Calculations with LDA, performed in GPAW, were used to establish at which biaxial strain in the (0001) plane the maximum atomic spin moment of Co7Ge4 (P-6m2) came to 0.75 μB within a tolerance of 0.01 μB. No settings other than 0, +0.5, +1 and +1.5 % could be used for the runs.

The initial setting was 0 %, for which 0.67 μB was obtained. Since the first run already lay at an end of the range and fell below the target, the remaining choices lay on a single side. The search moved to +0.5 %, where the result was 0.76 μB. As this was within the tolerance, the search stopped at that point. From interpolation between the results, the value of 0.75 μB itself would be obtained at roughly +0.444 %.